The question here is at which pressure the elastic constant C12 of Ru (hcp) reaches 211.1 GPa, within 1.0 GPa. We answer it with PBEsol calculations in Quantum ESPRESSO 7.5. The available settings are limited to 0, 1.5, 3 and 4.5 GPa.

The first run, at 1.5 GPa, gives 214.2 GPa.

Too high so far. To see which way the value moves, we make a second run at 3 GPa, which gives 219.6 GPa.

A linear estimate from the last two runs points to about 0.6 GPa. The nearest setting we can use is 0 GPa, and it gives 208.8 GPa.

No setting reaches the target. The settings 0 GPa and 1.5 GPa are neighbours, and the target of 211.1 GPa lies between their results, but neither result is within the tolerance. The closer one is 0 GPa, with 208.8 GPa. A straight line between the two results would reach the target at about 0.6 GPa.